Which of 12 films with (010) faces that contain selenium has an ionisation energy of 5.06 eV, to within 0.04 eV? I answer it with PBEsol in the unnamed code, one candidate after another. Here is the mean nearest-neighbour distance for each candidate, as known from earlier calculations.

| candidate | crystal structure | film | mean nearest-neighbour distance (Å) |
|---|---|---|---|
| Zn4CdTeSe4(010) | Imm2 | 4.1 Å | 2.4104 |
| RuTeSe(010) | Pmn2_1 | 18.5 Å | 2.4780 |
| Ga10Hg5Se6S4(010) | – | 9 Å, S at the surface | 2.4760 |
| Pb5Te2Se2S(010) | R3m | 8.8 Å | 2.8567 |
| Ge2SnTe2Se(010) | Cm | 10.4 Å | 2.6910 |
| SrAgBiSe3(010) | P2_1/m | 6.3 Å | 2.7080 |
| ZnBe2CdTe3Se(010) | Cm | 8.2 Å | 2.3715 |
| InCdAgSe3(010) | Cm | 4.3 Å | 2.5396 |
| TlAgSe(010) | Pnma | 6.9 Å | 2.7152 |
| Zn2SeS(010) | Cm | 7.8 Å | 2.3033 |
| Ga2HgSe2(010) | C2/m | 3.7 Å | 2.5415 |
| Sc2GeTe3Se(010) | Imm2 | 14.5 Å | 2.7123 |

Earlier results for films with (010) faces that contain selenium show that those with a larger mean nearest-neighbour distance mostly have a lower ionisation energy, and I use that to guide the choice.

I start with Zn2SeS(010), which gives 5.86 eV. Since the result lies above the target, I pick Ge2SnTe2Se(010), whose mean nearest-neighbour distance is larger at 2.6910 Å. It gives 4.60 eV. A linear estimate places the target at a mean nearest-neighbour distance near 2.5495 Å. Among the remaining crystals, Ga2HgSe2(010) with 2.5415 Å is closest. It gives 5.06 eV. This meets the target 5.06 eV within the tolerance, and the search ends with this crystal.